### Selecting from crystals of four elements by their longitudinal speeds of sound

The target is a longitudinal speed of sound of 8.6 km/s, with a tolerance of 0.2 km/s, and the candidates are 8 crystals of four elements. Their longitudinal speed of sound is calculated one by one with PBEsol in GPAW. The volume per atom of each candidate, known from earlier calculations, is listed in the table below.

| candidate | structure | volume per atom (Å³) |
|---|---|---|
| AgBi2S3Br | P2_1/m | 23.3 |
| CaMgSi2O6 | R-3 | 11.3 |
| ZnSiCS | R3m | 13.9 |
| CaAlSbO | P6_3mc | 21.2 |
| NaGa2AgSe4 | I-4 | 25.5 |
| Li2Ga2TeSe3 | C2 | 24.7 |
| LiAlCd2Te4 | I-42m | 31.7 |
| LiZnPSe4 | I-4 | 24.2 |

For crystals of four elements, it is known from earlier results that the volume per atom and the longitudinal speed of sound mostly move in opposite directions: those with a larger volume per atom tend to have a lower longitudinal speed of sound. This served as a guide in choosing. The first calculation is made for NaGa2AgSe4 and gives 3.6 km/s. Since the result lies below the target, the next candidate should have a smaller volume per atom. This is ZnSiCS, with 13.9 Å³, and its calculation gives 7.8 km/s. The last two results define a straight line that reaches the target at a volume per atom of about 11.7 Å³. Of the candidates not yet calculated, CaMgSi2O6 (11.3 Å³) is closest, and its result is 8.6 km/s. This crystal is therefore the one that was sought, found after three runs.